### Candidates among crystals that contain cadmium with a prescribed degree of spin polarisation near the Fermi level

A crystal with a degree of spin polarisation near the Fermi level of 47 %, to within 3 %, is to be found among 12 crystals that contain cadmium. Each candidate is calculated in turn with r2SCAN in VASP. The structures used here were obtained beforehand by relaxation with PBE.

The mean atomic mass of each candidate is already known and is listed below.

```json
[
  {"candidate": "CdFeCo2", "structure": "Heusler", "mean atomic mass (u)": 71.5},
  {"candidate": "Cd2Fe3Ni3C2", "structure": "P4mm", "mean atomic mass (u)": 59.2},
  {"candidate": "CdCu2O3", "structure": "P3m1", "mean atomic mass (u)": 47.9},
  {"candidate": "CdNiSe2", "structure": "R3m", "mean atomic mass (u)": 82.3},
  {"candidate": "Cd3CoCu3Ag", "structure": "P4mm", "mean atomic mass (u)": 86.8},
  {"candidate": "CdFe4PbB4", "structure": "Cmmm", "mean atomic mass (u)": 58.6},
  {"candidate": "MnCdTe2", "structure": "P-3m1", "mean atomic mass (u)": 105.6},
  {"candidate": "ZnCdFeNi", "structure": "Pmm2", "mean atomic mass (u)": 73.1},
  {"candidate": "MnCd2Rh", "structure": "Heusler", "mean atomic mass (u)": 95.7},
  {"candidate": "Cd2Co6CN", "structure": "P4/mmm", "mean atomic mass (u)": 60.4},
  {"candidate": "Ba2CdOsO6", "structure": "Fm-3m", "mean atomic mass (u)": 67.3},
  {"candidate": "Cd3CoAgAu3", "structure": "P4mm", "mean atomic mass (u)": 136.9}
]
```

For crystals that contain cadmium, earlier results indicate that the degree of spin polarisation near the Fermi level mostly falls as the mean atomic mass rises. Candidates were therefore chosen on this basis.

The search begins with MnCd2Rh, which gives 24 %.

Since the value is too low, a candidate with a lower mean atomic mass is chosen. ZnCdFeNi (73.1 u) gives 48 %.

The target 47 % is thereby met, so this crystal was taken as the one looked for.